**A survey of crystals of two elements in pursuit of a target maximum zone-centre phonon frequency without LO shift**

Here, 12 crystals of two elements are candidates for a maximum zone-centre phonon frequency without LO shift of 113.72 cm⁻¹, with a tolerance of 20.00 cm⁻¹. Their maximum zone-centre phonon frequencies without LO shift are calculated singly with PET-MAD-S 1.6, run in UPET, until one fits. For each candidate, the mean nearest-neighbour distance is already known from previous calculations:

| candidate | structure | mean nearest-neighbour distance (Å) |
|---|---|---|
| CdS | wurtzite | 2.5410 |
| ThBi | NiAs type | 3.2841 |
| Nb2Mo | P-3m1 | 2.8039 |
| SnS2 | Pa-3 | 2.5910 |
| Ta8C5 | R-3m | 2.1835 |
| Hf2Au | I4/mmm | 2.9666 |
| NbO2 | I4_1/a | 1.9516 |
| ScN | rock salt | 2.2392 |
| NbRu11 | R32 | 2.6415 |
| HgO2 | Pa-3 | 1.7664 |
| CaO | rock salt | 2.3992 |
| HgS | rock salt | 2.7688 |

Among crystals of two elements, previous calculations indicate that a larger mean nearest-neighbour distance usually goes with a lower maximum zone-centre phonon frequency without LO shift. This trend informs which candidate to examine next.

The first calculation, for Hf2Au, yields 155.49 cm⁻¹. Too high, then. Moving to a larger mean nearest-neighbour distance leads to ThBi (3.2841 Å), for which the calculation returns 122.55 cm⁻¹. The result identifies this crystal as the one sought, which concludes the search.